**Target density for LaN (zinc blende): a search over pressure**

Here the pressure is varied until the calculated density of LaN (zinc blende) lies within 0.03 g/cm³ of 5.63 g/cm³. All runs use PBE in the unnamed code. Calculations are limited to a fixed set of settings, namely -2, -1, 0, 0.3, 0.7, 1.5, 5, 7.5 and 10 GPa.

The initial run is made at 0 GPa and returns 5.74 g/cm³. The value obtained so far is too high. Because pressure raises the density, the search moves to −2 GPa, which gives 5.61 g/cm³. Since the result falls inside the tolerance, the search is complete after two runs.